This memo records a search for the pressure at which KLaHf2O6 (P4/mmm) reaches a lattice parameter c of 8.1689 Å, give or take 0.0040 Å. All runs use PBEsol in Quantum ESPRESSO. Only the following settings can be run: 0, 1.5, 3 and 6 GPa.

My first setting was 0 GPa, which gives 8.2441 Å.
The value so far is too high. Since pressure usually shortens the lattice parameters, I moved to 3 GPa, which gave 8.2063 Å.
A straight line through the last two runs reaches the target at about 6.0 GPa. The nearest available setting is 6 GPa, which gives 8.1713 Å.
The run at 6 GPa gives 8.1713 Å and meets the target. In total I needed three runs.